Using HSE06 in PySCF, the band gap of 8 crystals of space group P4/mmm is calculated one candidate at a time until one lies within 0.070 eV of 0.669 eV. All calculations start from structures relaxed with r2SCAN.

The mean atomic mass of each candidate is already known and is listed below.

```
candidate    mean atomic mass (u)
La2AsN                         92
Sn2Pb2TeSe3                   127
GePb3S4                       103
Sn3PbSe2S2                     98
K2PdCl4                        47
ScInN2                         47
Ge2Sn2TeSe3                    93
ScAlN2                         25
```

The choice is guided by earlier results for crystals of space group P4/mmm, in which a higher mean atomic mass mostly coincides with a smaller band gap. For the first candidate, K2PdCl4, the band gap comes out as 2.711 eV. Above the target, the search moves to a higher mean atomic mass and takes Sn2Pb2TeSe3 (127 u). This gives 0.000 eV. Joining the last two results by a straight line gives about 107 u as the mean atomic mass for the target. GePb3S4, with 103 u, is nearest among those left and gives 0.689 eV. This result lies within the tolerance, so this crystal is the one looked for.